At which pressure does the lattice parameter a of NiCu7Ag2Pt2 (Pmmm) reach 3.5439 Å, within 0.0050 Å? Calculations with PBEsol in CP2K 2026.2 answer this question. At present, runs can be set up at 0, 4, 8, 12 and 16 GPa only.

At 0 GPa, the first run gives 3.6233 Å. It is known that pressure usually shortens the lattice parameters. As the current value is too high, the next setting is 8 GPa, and it gives 3.5689 Å. The last two runs, joined by a straight line, point to about 11.7 GPa. Taking the nearest setting, 12 GPa, gives 3.5439 Å. This lies within the tolerance, and the search ends here.